For BN (P6_3/mmc), the biaxial strain in the (0001) plane that gives a maximum zone-centre phonon frequency without LO shift of 1370 cm⁻¹, within 6 cm⁻¹, is sought with r2SCAN+rVV10 calculations in VASP. Runs can be made at -0.75, 0, +0.75 and +1.5 % and at no other settings.

Run one: +1.5 %, with 1286 cm⁻¹. The first run sat at the edge of the settings and fell short. Only one side is left to try. +0.75 % comes next and yields 1327 cm⁻¹. A straight line through the last two runs reaches the target at about -0.04 %. The nearest available setting, 0 %, gives 1368 cm⁻¹. This is within tolerance of the target, 1370 cm⁻¹, and the search ends after three runs.